Which of 11 crystals of space group P3m1 has an elastic constant C11 of 112.21 GPa, within 4.00 GPa? The elastic constant C11 is calculated for one candidate at a time, with LDA in CP2K. The volume per atom of each candidate is known from earlier calculations. The table below lists them.

```
candidate   volume per atom (Å³)
TiMoSeS3                  18.012
Ge2Se3S                   20.890
Ga3SbP2                   22.277
SiGe                      20.580
LaYS3                     23.519
Al2InSbAs2                25.912
AlInP2                    22.341
GaInSb2                   30.789
GeSn2C                    20.762
GaB2SbAs2                 17.577
InAgSe2                   26.934
```

Among crystals of space group P3m1, a larger volume per atom mostly goes with a lower elastic constant C11. This is known from earlier results. The search uses it to pick candidates.

The search starts with TiMoSeS3, which gives 172.87 GPa. That is too high. Next comes a crystal with a larger volume per atom: LaYS3, at 23.519 Å³. It gives 110.56 GPa. This crystal fits. The search is complete after two runs.